At which biaxial strain in the (001) plane does the mean nearest-neighbour distance of SnO2 (rutile) reach 2.0288 Å, within 0.0060 Å? We answer this with rigid-ion Morse calculations in LAMMPS. For this question, the workflow performs runs at -1.5, 0, +1.5 and +3 % and at no intermediate setting.

A first run at +1.5 % returns 2.0677 Å. The value so far is too high. Since stretching a crystal usually moves its atoms apart, the search moves to −1.5 %, which gives 2.0099 Å. From a linear estimate on the last two points, the target lies at about −0.5 %. The run at the nearest setting, 0 %, gives 2.0393 Å. Both neighbouring settings, −1.5 % and 0 %, miss the tolerance, although their results lie on either side of the target of 2.0288 Å. Of the two, 0 % is closer, with 2.0393 Å. A linear estimate puts the target at about −0.5 %.